At which strain along [0001] under uniaxial stress does the band gap of B2SbAs (R3m) reach 0.634 eV, within 0.006 eV? You answer this with PBEsol calculations in VASP. You can run the calculation only at -2, -1, 0, +1 and +2 %.

The first run, at -1 %, gives 0.619 eV. The result falls short of the target. A second run at +1 % shows the direction and gives 0.555 eV. The value moved away from the target. You switch to -2 % on the other side and get 0.634 eV. This lies within the tolerance, so the search stops.